**Setting the lattice parameter a of InRh (CsCl type) by varying the share of Rh replaced by Ni**

The aim here is to find the share of Rh replaced by Ni at which the lattice parameter a of InRh (CsCl type) comes to 3.230 Å, within 0.001 Å. Each step is a PET-OMat-S calculation run in UPET 0.3.1. Since calculations could be done at 0, 6.25, 12.5 and 25 % only, the question must be answered among these values.

At 25 %, the starting point, the result is 3.222 Å.

Starting from the end of the range gave a value that was too low. That leaves settings on one side only. With 12.5 % the result is 3.230 Å. Since this is within the tolerance of the target value, the search is complete after two runs.